The question was at which strain along [100] under uniaxial stress the band gap of In2CuAuO4 (C2/m) came to 0.419 eV, within 0.008 eV. This was answered by vdW-DF calculations in SIESTA. The calculations started from structures already relaxed with PBEsol. Only the settings -2.4, -1.6, -0.8 and 0 % were available for runs.

Started at -0.8 %. Result: 0.359 eV. Since the value was too low and one run gave no direction, the next run was placed at 0 %. Result: 0.310 eV. A linear estimate placed the target at about -1.78 %. The run was made at -1.6 % instead, as the nearest possible setting, and gave 0.403 eV. Since the last step had not gone far enough, the next run went further, to -2.4 %, and gave 0.441 eV. Between the neighbouring settings -2.4 % and -1.6 % the result crossed the target, 0.419 eV, but neither run landed within the tolerance. Best result: -1.6 %, giving 0.403 eV. A straight-line estimate placed the target near -1.94 %.